Exercise: which of 11 crystals of space group Amm2 has an effective hole mass of 0.24 mₑ, within 0.05 mₑ? The effective hole mass is calculated with PBEsol in VASP 6.6.1, one candidate at a time. We already know the band gap of every candidate from earlier calculations. The values are as follows.

| candidate | band gap (eV) |
|---|---|
| Cs2CdSnBr5Cl | 0.5 |
| Mg3CdS4 | 2.5 |
| Ca2TiSnO6 | 2.6 |
| Ca4SbPO | 0.9 |
| SnPN3 | 1.4 |
| YSc2In2N5 | 0.5 |
| Mg2CrWO8 | 2.6 |
| Mg3ZnTeSe2S | 0.8 |
| B8SbAsP6 | 0.9 |
| ScTaPb2O6 | 2.7 |
| Li4Si2PN3 | 0.5 |

Earlier results for crystals of space group Amm2 show that those with a larger band gap mostly have a larger effective hole mass. We use this to choose the next candidate.

First we calculate Ca4SbPO. This gives 0.38 mₑ.

We are too high. A crystal with a smaller band gap should help. Mg3ZnTeSe2S has 0.8 eV and gives 0.43 mₑ.

For Mg3ZnTeSe2S the value moved the wrong way. The rule of thumb fails here. The band gap alone does not decide the result. We continue. We are too high. A crystal with a smaller band gap should help. Cs2CdSnBr5Cl has 0.5 eV and gives 0.22 mₑ.

This crystal is the one we were looking for.